The aim is to find the strain along [110] under uniaxial stress that brings the uniaxial stress of CaO (rock salt) to -3.304 GPa, to within 0.300 GPa. Calculations use PBEsol in the unnamed code. Runs can only be done at -1.6, -0.8, +0.8 and +1.6 %.

First, at +0.8 %: 1.520 GPa. Next comes -0.8 %, chosen because more stretching needs more tensile stress and the value so far is too high. This run gives -1.570 GPa. Drawing a straight line through the last two points puts the target near -1.70 %. We run the closest available setting, -1.6 %, and get -3.190 GPa. The target of -3.304 GPa is thus met within the tolerance after three runs.